Finding the share of Pb replaced by Sn that gives PbTe (rock salt) the wanted transverse speed of sound

Using PBEsol in VASP 6.6.1, we looked for the share of Pb replaced by Sn at which the transverse speed of sound of PbTe (rock salt) comes to 1.80 km/s, allowing a deviation of 0.02 km/s. Calculations are available only at 0, 25, 50, 75 and 100 %, so the answer is limited to these settings.

We started at 100 %, which gives 2.19 km/s. With the first run at an extreme setting giving too high a value, there was only one way to go, and 75 % was run next, giving 2.06 km/s. By a linear estimate from the last two results the target lies near 25 %, so the next run was at 25 %, the closest available, giving 1.88 km/s. A linear estimate from the last two runs points to about 3 %. We used 0 %, as near to this as possible, and found 1.81 km/s. With this the target of 1.80 km/s is met within the tolerance, and the search is complete.